This study searches 12 crystals of three elements for a density of 5.10 g/cm³ within 0.05 g/cm³. Each candidate is evaluated in turn with GFN1-xTB as implemented in tblite 0.8.0.

The table below lists the previously known mean atomic mass of each candidate.

```
candidate  structure  mean atomic mass (u)
B2AsP           P3m1                 31.88
ScB4N5           R3m                 15.82
Si2GeC3       P6_3mc                 27.47
Al5GaAs6       P-4m2                 54.51
Si3GeSn2       I-4m2                 65.72
In2AsP        Pmc2_1                 83.88
LiTi2Se4      spinel                 59.79
AlGa2As3          Pm                 65.20
Ti3SiC4        P-43m                 27.47
In6As5P         P3m1                 91.21
SiGe5Sn2        Aem2                 78.58
Al5BAs6         Pmm2                 49.60
```

Previous results for crystals of three elements reveal a positive correlation: those with a higher mean atomic mass mostly exhibit a higher density. This informs the order of evaluation.

For the first candidate, LiTi2Se4, the calculated density is 4.99 g/cm³. Since the result lies below the target, the next candidate should have a higher mean atomic mass. The choice is AlGa2As3 (65.20 u), giving 4.67 g/cm³. Contrary to expectation, AlGa2As3 takes the result further from the target. The mean atomic mass is thus not all that matters, and the search proceeds. With the value too low, a higher mean atomic mass is sought, and In2AsP (83.88 u) is selected. It returns 5.11 g/cm³. As this matches the target within the tolerance, the crystal sought has been found and the search terminates.